## The biaxial strain in the (0001) plane needed for a given strain normal to the plane of La2Cu2SnPb (P-6m2)

The question here is at which biaxial strain in the (0001) plane the strain normal to the plane of La2Cu2SnPb (P-6m2) reaches 1.1 %, within 0.2 %. Calculations with PBEsol in VASP answer it. One thing to be aware of is that the setting cannot be varied freely. Runs are possible at -1.6, -0.8, +0.8 and +1.6 % and at no other values.

I started at -1.6 %, which gives 1.9 %. The current result is too high, and a crystal that is stretched in a plane usually gets thinner across it. Putting those two together, the next setting to try was -0.8 %. It gave 1.0 %. This is close enough to the target of 1.1 %, and the search ends after two runs. By interpolation between the runs, the setting for exactly 1.1 % is about -0.889 %.